## Screening crystals that contain nitrogen for a chosen value of shear modulus

Among 11 crystals that contain nitrogen, I searched for one with a shear modulus of 110.90 GPa, to within 5.00 GPa, calculating candidates one by one with LDA in VASP 6.6.1.

For reference, here is the formation energy of every candidate from earlier calculations.

| candidate | structure | formation energy (eV/atom) |
|---|---|---|
| Y3GaN4 | R-3m | -1.60 |
| Hf4CN3 | Pm-3m | -1.96 |
| YScAlN3 | P3m1 | -1.86 |
| GaN | zinc blende | -0.81 |
| TaN | WC type | -1.57 |
| Al2Ga2PN3 | Pmm2 | -0.89 |
| Ga4PN3 | P-43m | -0.49 |
| AlN | zinc blende | -1.72 |
| Si3Ge3N8 | C2 | -0.87 |
| GaInN2 | P3m1 | -0.43 |
| InN | zinc blende | -0.19 |

The choice is guided by earlier results for crystals that contain nitrogen, where a higher formation energy has mostly come with a lower shear modulus. The first run, on TaN, gives 263.58 GPa. The result is too high. Next is InN, whose formation energy is higher at -0.19 eV/atom, and it gives 54.33 GPa. The last two results define a straight line that reaches the target at a formation energy of about -0.56 eV/atom. Of the candidates not yet calculated, Ga4PN3 (-0.49 eV/atom) is closest, and its result is 85.20 GPa. Drawing a straight line through the two most recent results, the target corresponds to a formation energy of roughly -0.74 eV/atom. Of the candidates left, GaN (-0.81 eV/atom) is nearest, and its result is 111.91 GPa. This crystal meets the target within the tolerance, and I stopped after four runs.